This search looks for the strain along [111] under uniaxial stress that gives SiO2 (Fd-3m) a mean nearest-neighbour distance of 1.6074 Å, within 0.0007 Å. All runs use r2SCAN in VASP. The available settings are 0, +1.5, +3 and +4.5 %. No others can be run.

At 0 %, the first calculation gives 1.6027 Å. Current value: too low. Since stretching a crystal usually moves its atoms apart, the search moves toward +3 %. The run at +3 % gives 1.6092 Å.

By a straight line through the last two results, the target lies near +2.2 %. +1.5 % is the closest setting available. It yields 1.6059 Å. The target of 1.6074 Å is not met by any setting. It lies between the results for +1.5 % and +3 %. Both miss the tolerance. +1.5 % gives the closest value, 1.6059 Å. Interpolation suggests about +2.2 %.